Matching a target change in volume per atom within a set of point defects in crystals that contain selenium

We search 11 point defects in crystals that contain selenium for one with a change in volume per atom of -0.4 % within 0.1 %, calculating change in volume per atom with SevenNet-l3i5+D3(BJ) in SevenNet for one candidate at a time.

The distance to the site's neighbours of the candidates, known from previous calculations, is listed below.

```
candidate	crystal structure	defect	mean distance to neighbours (Å)
Ga2TeSe	P6_3mc	P-doped, cell of 32 atoms	2.35
BiSe	P-3m1	16.7% Pb	3.07
ZnBeSe2	P3m1	N-doped, cell of 36 atoms	1.74
HfSnSeS3	P3m1	Nb-doped, cell of 24 atoms	2.57
WMoSe2S2	P3m1	Sb-doped, cell of 24 atoms	2.73
SnSe2	CdI2 type	Bi-doped, cell of 27 atoms	2.88
Ga2In2TeSe3	P3m1	I-doped, cell of 32 atoms	2.82
In2SeS	P6_3mc	N-doped, cell of 32 atoms	2.14
Cd3TeSe2	P6_3mc	Ag-doped, cell of 36 atoms	2.65
Hf2Se3S	P3m1	Nb-doped, cell of 24 atoms	2.58
PtSeS	P3m1	Ti-doped, cell of 24 atoms	2.55
```

Earlier results for point defects in crystals that contain selenium show that a larger distance to the site's neighbours mostly accompanies a larger change in volume per atom. This trend guides the choice of candidates. The search starts with I-doped Ga2In2TeSe3: 0.1 %. The next candidate, Ag-doped Cd3TeSe2, has a smaller distance to the site's neighbours of 2.65 Å, chosen because the last result was too high. Its result is -0.4 %. As this result lies within tolerance of the target value, this crystal is the one sought.